Setting the mean nearest-neighbour distance of CoNiTe2 (P-3m1) through the choice of pressure

At which pressure does the mean nearest-neighbour distance of CoNiTe2 (P-3m1) come to 2.582 Å, within 0.006 Å? This is determined with PBE in CP2K. The accessible settings are limited to 0, 5, 10 and 20 GPa.

We start at 0 GPa, which gives 2.652 Å. As pressure usually brings the atoms closer together and the result so far is too high, the search moves to 5 GPa, giving 2.615 Å.

From a straight line through the last two results, the target lies at about 9.5 GPa. We run at 10 GPa, the nearest setting available, and obtain 2.584 Å. The target of 2.582 Å is thus met within tolerance, after three runs.